## Selecting among crystals that contain nitrogen by band gap

Which of 11 crystals that contain nitrogen has a band gap of 0.40 eV, within 0.10 eV? To answer this, the band gap is calculated for one candidate at a time with PBEsol in Quantum ESPRESSO 7.5. All crystal structures were relaxed beforehand with PBE.

Each candidate is listed below together with its mean atomic mass, which is already known.

```
candidate   structure  mean atomic mass (u)
AlInAs2N4       P-4m2                    43
Sc3AlN4         P-6m2                    27
GaIn3N4         P-43m                    59
GaInN2         Pmc2_1                    53
TlSn3N          Pm-3m                   115
YSc9Ga2N12       C2/m                    33
GaInN2           R-3m                    53
ZrNb2N3        I4/mmm                    53
AlN          P6_3/mmc                    20
Ga2InN3          Imm2                    49
Si2N2O         Cmc2_1                    20
```

Earlier results for crystals that contain nitrogen show that those with a higher mean atomic mass mostly have a smaller band gap. This trend, which holds for crystals that contain nitrogen, guides the choice of candidates. The first candidate is Sc3AlN4, with a band gap of 0.95 eV. This is too high, so the next candidate has a higher mean atomic mass: YSc9Ga2N12, with 33 u. It gives 0.36 eV. This is the crystal sought, as its value is close enough to 0.40 eV.